Finding the share of P replaced by As that gives GaIn3P4 (Amm2) a wanted volume per atom

We determine the share of P replaced by As for which the volume per atom of GaIn3P4 (Amm2) equals 26.848 Å³ within 0.100 Å³, and we do so by running PBEsol calculations in the unnamed code. For this question, the available settings are 0, 25, 50, 75 and 100 %, and we cannot compute any values in between.

At 25 %, our first run yields 24.683 Å³. We are below the target but cannot yet tell which way to go, so we run at 75 % as well. This gives 26.077 Å³. We are moving the right way but have not yet reached the target, so we continue to 100 % and obtain 26.789 Å³. This lies within the tolerance of the target, so the search ends after three runs.